Which of 10 crystals of space group R3 has a band gap of 3.893 eV, within 0.200 eV? Candidates are calculated one by one, using LDA in CP2K 2026.2.

Values of volume per atom from earlier calculations are available for all candidates and are given here.

| candidate | volume per atom (Å³) |
|---|---|
| Ag2BiSbO6 | 13.564 |
| Sc3GaO6 | 10.787 |
| Si5Ge2SnC4 | 13.868 |
| Na2TiMoO6 | 10.850 |
| AlGaO3 | 9.310 |
| Ge7C | 17.596 |
| ScAlBi2O6 | 11.992 |
| ScFeBiSbO6 | 12.662 |
| Ti2ZnCdO6 | 10.656 |
| MgZnGe2O6 | 9.577 |

In crystals of space group R3, earlier calculations show the band gap tending to be smaller when the volume per atom is larger. Candidates are chosen with this in mind. The first candidate is ScAlBi2O6, with a band gap of 2.752 eV. The value falls short of the target. We therefore moved to Ti2ZnCdO6, whose volume per atom is smaller at 10.656 Å³, and obtained 3.094 eV. This is below the target, so a crystal with a smaller volume per atom was chosen next: AlGaO3, whose volume per atom is 9.310 Å³. It gives 3.972 eV. That identifies the crystal sought. The search is complete after three runs.